Calculations with GPAW, using r2SCAN, are performed candidate by candidate in order to find which of 13 crystals that contain tellurium has a formation energy of −0.378 eV/atom, within 0.020 eV/atom.

The candidates, together with their mean atomic mass, already known, are set out below.

| candidate | structure | mean atomic mass (u) |
|---|---|---|
| GeSnTeSe | P4/mmm | 99.48 |
| SnPb2TeSe2 | I4/mmm | 136.44 |
| Zn2GaCuTe4 | I-42m | 96.80 |
| PtPb3TeSe3 | P4/mmm | 147.65 |
| Mg3Te2Se | Imm2 | 67.85 |
| Al2GaInTe3Se | Immm | 87.53 |
| Cd5Te3Se2 | C2/m | 110.28 |
| Cd4HgTe5 | I-4 | 128.82 |
| Zn3Te2Se | P3m1 | 88.39 |
| Cd6TeSe3S2 | P2 | 91.92 |
| AlGaCdTe4 | I-4 | 102.79 |
| CdPb3Te2SeS | P1 | 137.53 |
| Zn6TeSe3S2 | Pm | 68.41 |

The choice is guided by earlier results for crystals that contain tellurium, in which the formation energy is mostly higher where the mean atomic mass is higher.

Starting with GeSnTeSe, one obtains a formation energy of −0.161 eV/atom. To lower the result, a candidate with a lower mean atomic mass is needed, and Mg3Te2Se (67.85 u) is calculated next, giving −1.184 eV/atom. Of the candidates not yet calculated, Cd6TeSe3S2, with a mean atomic mass of 91.92 u, lies nearest to the linear estimate of 92.77 u. It gives −0.636 eV/atom. To raise the result, a candidate with a higher mean atomic mass is needed, and Zn2GaCuTe4 (96.80 u) is calculated next, giving −0.465 eV/atom. After four runs, the search ends without a match. The rule that guided it, together with the values obtained, points to a mean atomic mass between 96.80 u and 99.48 u for a target of −0.378 eV/atom, but no candidate left untried lies in that range. Of the crystals computed, Zn2GaCuTe4 came closest, with −0.465 eV/atom.